Which of the crystals that contain molybdenum came closest to the wanted formation energy

Which of 13 crystals that contain molybdenum had a formation energy of −0.1623 eV/atom, within 0.0300 eV/atom? To find out, we calculated the formation energy of one candidate at a time, using SevenNet-0 in SevenNet. For every candidate, the mean atomic mass was known in advance. It is given in the table below.

```
candidate	structure	mean atomic mass (u)
Ru11Mo	Pmm2	100.64
TiCr2MoC2	P4mm	45.31
Nb4WMo5	P4/mmm	103.52
TaMoCN	P3m1	75.73
HfMoN2	Pmm2	75.61
WMoSi4	Imma	65.36
Al2Mo5	R-3m	76.24
HfMo3N4	P-3m1	65.30
TiMoCN	Cm	42.46
TaAl5CuMo	P4/mmm	59.42
ZrW2MoN4	P2/m	76.36
Co3Rh3WMo	P-4m2	95.66
AlW2Mo3	Pm	113.75
```

We used a trend seen in earlier results for crystals that contain molybdenum: those with a higher mean atomic mass mostly had a higher formation energy. This guided which candidate we picked.

Our first calculation was for ZrW2MoN4, which gave −0.5976 eV/atom. We were below the target. Following the rule of thumb, we tried AlW2Mo3, whose mean atomic mass of 113.75 u is higher. The result was −0.0729 eV/atom. From a linear estimate through the last two points, the target lay near a mean atomic mass of 107.38 u. The nearest candidate left was Nb4WMo5, with 103.52 u. Its result was −0.1784 eV/atom. The search was finished. Nb4WMo5 had a value of −0.1784 eV/atom, which met the target of −0.1623 eV/atom, after three runs.